The maximum atomic spin moment of 13 crystals that contain neodymium is calculated one candidate after another with r2SCAN in VASP 6.6.1, until one is within 0.02 μB of 3.28 μB.

Earlier calculations provide the mean nearest-neighbour distance for all candidates, as listed below.

| candidate | mean nearest-neighbour distance (Å) |
|---|---|
| NdSb (rock salt) | 3.205 |
| NdTe (rock salt) | 3.217 |
| Nd2O3 (P-3m1) | 2.371 |
| NdZn2Si2 (I4/mmm) | 2.587 |
| NdGaO3 (cubic perovskite) | 2.080 |
| NaNdMgHg (F-43m) | 3.301 |
| LiNdHg2 (Heusler) | 3.172 |
| NdN (rock salt) | 2.556 |
| Nd2CuO4 (I4/mmm) | 2.166 |
| Nd2NiO4 (I4/mmm) | 2.146 |
| NdB6 (Pm-3m) | 1.867 |
| NdSe (rock salt) | 3.008 |
| NdS (rock salt) | 2.887 |

The choice was guided by earlier results for crystals that contain neodymium, in which a larger mean nearest-neighbour distance mostly comes with a larger maximum atomic spin moment.

NdSb is calculated first. Its maximum atomic spin moment is 2.80 μB.

The value is below the target, and NaNdMgHg, with a larger mean nearest-neighbour distance of 3.301 Å, is tried next. It gives 3.29 μB.

The result matches the target of 3.28 μB, so this is the crystal sought. The search took two runs.